**Volume per atom of YNiBi (half-Heusler) as a function of biaxial strain in the (001) plane**

The task is to find the biaxial strain in the (001) plane at which YNiBi (half-Heusler) has a volume per atom of 22.24 Å³, within 0.10 Å³. The runs use PBEsol in VASP 6.6.1. Runs can be made only at -3, -1.5, 0, +1.5 and +3 %. Settings in between cannot be run.

A first calculation at -1.5 % yields 21.25 Å³. Because stretching a crystal usually gives it more volume and the current value is too low, the next setting to try is 0 %. This yields 21.74 Å³.

From the last two runs, a straight line puts the target at about +1.5 %. At +1.5 % the value is 22.25 Å³. The target was 22.24 Å³. This result is within the tolerance, so the search ends.